**Screening bismuth-doped crystals by substitution energy**

We search 11 bismuth-doped crystals for a substitution energy of 0.99 eV, within 0.10 eV. Each candidate is calculated in turn with r2SCAN in VASP. Earlier calculations provide the change in volume per atom for all candidates. They are listed here.

```json
[
  {"candidate": "ThRu2Ge2", "crystal structure": "I4/mmm", "defect": "Bi-doped, cell of 25 atoms", "change in volume (%)": 2.78},
  {"candidate": "TiSiC2", "crystal structure": "P3m1", "defect": "Bi-doped, cell of 48 atoms", "change in volume (%)": 2.65},
  {"candidate": "SnSiO4", "crystal structure": "P-42_1m", "defect": "Bi-doped, cell of 24 atoms", "change in volume (%)": 3.37},
  {"candidate": "Cd3TeSe2", "crystal structure": "P-3m1", "defect": "Bi-doped, cell of 24 atoms", "change in volume (%)": 0.41},
  {"candidate": "ZnAlGaS4", "crystal structure": "I-4", "defect": "Bi-doped, cell of 35 atoms", "change in volume (%)": 4.81},
  {"candidate": "Ga4SnSb2Te", "crystal structure": "I-42m", "defect": "Bi-doped, cell of 32 atoms", "change in volume (%)": 0.11},
  {"candidate": "CdTe", "crystal structure": "P3_121", "defect": "Bi-doped, cell of 24 atoms", "change in volume (%)": 0.47},
  {"candidate": "BAs", "crystal structure": "zinc blende", "defect": "Bi-doped, cell of 54 atoms", "change in volume (%)": 1.63},
  {"candidate": "Zn4GeSnO8", "crystal structure": "F-43m", "defect": "Bi-doped, cell of 28 atoms", "change in volume (%)": 7.84},
  {"candidate": "Pb3O4", "crystal structure": "Pbam", "defect": "Bi-doped, cell of 28 atoms", "change in volume (%)": 1.05},
  {"candidate": "Zr3HfN4", "crystal structure": "Cmmm", "defect": "Bi-doped, cell of 32 atoms", "change in volume (%)": 2.53}
]
```

For bismuth-doped crystals, a larger change in volume per atom mostly goes with a higher substitution energy. The choice of candidate follows this.

The first candidate is Bi-doped Cd3TeSe2. Its substitution energy comes out at 1.23 eV. The result exceeds the target. We move to Bi-doped Ga4SnSb2Te, with a smaller change in volume per atom of 0.11 %, and get 0.95 eV. This is the crystal sought. The search ends after two runs.